Target band gap within crystals with the zinc-blende structure

Sought among 10 crystals with the zinc-blende structure: a band gap of 0.6 eV, within 0.1 eV. Candidates are calculated one at a time with RPBE in VASP. The volume per atom of the candidates, from earlier calculations:

```
candidate  volume per atom (Å³)
GaAs                       24.5
AlP                        21.2
GaP                        21.4
CuI                        29.8
InAs                       30.6
GaSb                       31.1
BN                          6.0
CdSe                       31.1
CdTe                       38.0
AlAs                       24.1
```

For crystals with the zinc-blende structure, earlier results link a larger volume per atom mostly to a smaller band gap. The choice of candidates follows this.

First candidate: AlP, 1.8 eV.

Above the target, so a larger volume per atom is tried next. CuI, at 29.8 Å³, gives 1.1 eV.

Linear estimate for volume per atom: about 35.9 Å³. Next CdTe, the nearest remaining at 38.0 Å³: 0.6 eV.

Match found after three runs: this crystal meets 0.6 eV within tolerance.